### Biaxial strain in the (001) plane required for a specified mean nearest-neighbour distance in HfTiPb2O6 (Pmm2)

This memo records a search for the biaxial strain in the (001) plane at which HfTiPb2O6 (Pmm2) has a mean nearest-neighbour distance of 2.0650 Å, within 0.0010 Å, using PBE in VASP. The set of permitted settings is -1.6, -0.8, 0, +0.8 and +1.6 %. Runs outside this set are not possible.

At 0 %, the first result is 2.0539 Å. The current value is too low. Since stretching a crystal usually moves its atoms apart, the next run uses +1.6 %. It gives 2.0654 Å. This is within tolerance of the target, and the search ends.